From a set of 12 crystals that contain potassium, a crystal with a minimum direct gap of 2.1 eV, within 0.1 eV, is to be found. For this, PBE calculations in CP2K are carried out on one candidate after another. The crystal structures had been relaxed with r2SCAN beforehand.

The following table lists the candidates with their previously known mean atomic mass.

```
candidate,structure,mean atomic mass (u)
KLaHfTiO6,F-43m,50.04
K2SiF6,Fm-3m,24.47
KLaTi2O6,P4/mmm,36.97
KLaSn2O6,P4/mmm,51.14
Rb2KInF6,Fm-3m,43.88
KHf2BiO6,P4/mmm,70.11
K3VO4,I-42m,29.03
KCaZrTaO6,F-43m,44.73
KSrCO3F,P-6m2,29.39
K3NaW2O6,P-3,50.33
KAlSiO4,P6_3,22.59
K3ScCl4F2,I4/mmm,34.20
```

Among crystals that contain potassium, earlier results indicate that a higher mean atomic mass mostly goes with a smaller minimum direct gap. The search uses this as a guide.

1. Beginning with KSrCO3F, the calculation yields a minimum direct gap of 4.2 eV.
2. As the value is too high, a candidate with a higher mean atomic mass is selected, namely KCaZrTaO6, with 44.73 u. Its result is 2.7 eV.
3. Joining the last two results by a straight line places the target near a mean atomic mass of 50.87 u. Among the candidates left, KLaSn2O6 (51.14 u) is the closest, and its calculation yields 1.8 eV.
4. The straight line defined by the two most recent results reaches the target at a mean atomic mass near 49.00 u. Accordingly, KLaHfTiO6 is calculated next, its mean atomic mass of 50.04 u being the closest among those left. The result is 2.3 eV.
5. The result lies above the target. Moving to a higher mean atomic mass, the next candidate is K3NaW2O6 (50.33 u), which gives 2.1 eV.

This crystal is therefore the one sought, and the search ends here.